To see at which share of Ti replaced by Hf TiB (Pnma) attains a lattice parameter c of 4.667 Å, within 0.005 Å, we run a sequence of calculations with MACE-MPA-0 in MACE. It is worth stating the constraint explicitly: the only settings available for runs are 0, 6.25, 12.5 and 25 %.

The first calculation is done at 12.5 %. It gives 4.614 Å. The result lies below the target, and one run alone does not tell us the direction. At 25 % we get 4.670 Å. That lies within the tolerance of the target, so the search ends here.